## Locating a target band gap within crystals that contain tellurium

r2SCAN+D4 calculations in the unnamed code are used to identify, among 14 crystals that contain tellurium, a crystal whose band gap equals 2.60 eV within 0.10 eV. One candidate is calculated at a time. Prior to these calculations, all structures were relaxed with r2SCAN. The candidates are listed below together with their known mean atomic masses.

| candidate | mean atomic mass (u) |
|---|---|
| LuTe2 (P4/nmm) | 143.4 |
| HgZnTe2 (R3m) | 130.3 |
| BaTe2O6 (Cmcm) | 54.3 |
| SrTe2O6 (Cmcm) | 48.8 |
| LaBiTe2O (P4/nmm) | 123.8 |
| In2TeS (Pmn2_1) | 97.3 |
| ZnHgTeSe (P3m1) | 118.1 |
| Mg2ZnCd2HgTe6 (P1) | 108.8 |
| Cd6TeSe2S3 (Cm) | 88.0 |
| Ga2Te5 (I4/m) | 111.1 |
| Cd5Hg2Te6Se (Imm2) | 129.1 |
| Mg2ZnCd2HgTe6 (C2) | 108.8 |
| GaInTe3 (C2/m) | 113.5 |
| CdTe (R3m) | 120.0 |

For crystals that contain tellurium, it is known from earlier results that the band gap is mostly smaller where the mean atomic mass is higher. This relation is applied when candidates are chosen.

Calculation of the first candidate, Ga2Te5, gives 1.30 eV.

The result lies below the target, and the next candidate is therefore BaTe2O6, whose mean atomic mass is lower at 54.3 u. A value of 2.52 eV is obtained.

With this value, the target of 2.60 eV is reached, and this crystal was taken as the answer after two runs.